At what biaxial strain in the (001) plane does the lattice thermal conductivity at 300 K of AlP (zinc blende) reach 86.55 W/(m K), within 0.04 W/(m K)? We answer this with PBEsol calculations in GPAW 26.7.0. Keep the available settings in mind. They are -1, -0.5, 0, +0.5 and +1 %, and nothing in between.

At 0 %, the first run gives 85.60 W/(m K). This is below the target. One point alone shows no direction, so we add a run at -1 %. It gives 86.64 W/(m K). One result at -1 % and one at 0 % bracket the target. So we go to -0.5 %, in between. It gives 86.54 W/(m K). That is within the tolerance, so the search stops here.